The task is to tune the pressure for AlGa5Sb6 (P3m1) until its mean nearest-neighbour distance is 2.612 Å, give or take 0.004 Å. Each run is an r2SCAN calculation in VASP. Only 0, 1.5, 3, 4.5 and 6 GPa can be used as settings.

Starting at 0 GPa gives 2.656 Å. The current result is too high. We know that pressure usually brings the atoms closer together. So we move to 1.5 GPa. The result there is 2.632 Å. The last two runs define a straight line. It meets the target at roughly 2.8 GPa. At 3 GPa, the nearest setting, we get 2.612 Å. The tolerance is met, and no further run is needed.